## Matching a required elastic constant C44 within crystals of three elements

We search 12 crystals of three elements for an elastic constant C44 of 244 GPa within 8 GPa, running HSE06 in the unnamed code on one candidate after another. Earlier calculations supply the volume per atom for every candidate. The table collects these values.

\begin{tabular}{lrr}
\hline
candidate & structure & volume per atom (Å³) \\
\hline
ScSiO & R-3m & 14.60 \\
ZrHfAl4 & F-43m & 17.38 \\
Sc4GaN5 & R-3m & 10.90 \\
Nb2VC3 & P-3m1 & 10.27 \\
PdIrO2 & R-3m & 12.42 \\
V2CrFe & Heusler & 11.60 \\
Ba4CaO5 & I4/m & 19.67 \\
La3GaO & Pm-3m & 25.04 \\
FeCo2Ge & Heusler & 11.69 \\
Al2W3Mo3 & R32 & 15.08 \\
Ga2SiS & I-42d & 21.71 \\
NbRhIr2 & P4/mmm & 14.47 \\
\hline
\end{tabular}

Among crystals of three elements, those with a larger volume per atom mostly have a lower elastic constant C44, according to earlier results. We use this to choose the next candidate. The search begins with Sc4GaN5. Its elastic constant C44 comes out at 122 GPa. Below target. Next comes Nb2VC3, with a smaller volume per atom (10.27 Å³), and the result is 248 GPa. The result lies within the tolerance, so this is the crystal we look for, found after two runs.